# Mg3As2P4 (P-43m): share of Mg replaced by Zn required for a specified lattice parameter a

Calculations with LDA in VASP are used to find the share of Mg replaced by Zn at which Mg3As2P4 (P-43m) has a lattice parameter a of 5.6756 Å, within 0.0100 Å. The workflow accepts 0, 33.3, 66.7 and 100 % as settings and no others.

The first run, at 33.3 %, gives 5.7410 Å. The value is above the target, and the direction is not yet known. A second run is made at 66.7 %, giving 5.6762 Å. This value is close enough to the target, and the search stops here.